For HfSnO4 (I4_1/a) I look for the pressure at which the lattice parameter c comes to 10.319 Å, within 0.010 Å, using MS2 calculations in VASP 6.6.1. The runs I have available cover 0, 4, 8 and 12 GPa and nothing in between.

To start, I take 0 GPa and get 10.490 Å. The value so far is too high. Since pressure usually shortens the lattice parameters, I move to 4 GPa, which gives 10.398 Å. Drawing a straight line through the last two results, I expect the target near 7.4 GPa. I take the closest available setting, 8 GPa, and get 10.316 Å. That is within the tolerance, so I stop here.